Calculations with PBE in CP2K 2026.2 are used to identify the share of As replaced by P that brings the volume per atom of Ca3AsN (Pnma) to 21.48 Å³, within 0.03 Å³. Results can be obtained at 0, 25, 50, 75 and 100 %, and at no other settings.

At 100 %, the first run produces a value of 21.17 Å³. Because the initial run employed an extreme setting and its result fell short of the target, the search can continue in one direction only. The setting 75 % is taken next and yields 21.32 Å³. Drawing a straight line through the two most recent runs gives an estimate of about 48 %. Of the available settings, 50 % lies nearest, and the run there gives 21.46 Å³. This agrees with the target within the tolerance, so no further calculation is required.